For Si9Ge (R3m), the question is which biaxial strain in the (0001) plane gives a mean nearest-neighbour distance of 2.3554 Å, with a tolerance of 0.0010 Å. The runs use LDA in VASP. Calculations are available only at -3, -1.5, 0, +1.5 and +3 %.

A first run at 0 % yields 2.3454 Å.

So far the value is too low. It is known that stretching a crystal usually moves its atoms apart, and this points to +3 % as the next setting. The calculation there gives 2.3552 Å.

The result is within the tolerance, and with that the search is complete after two runs.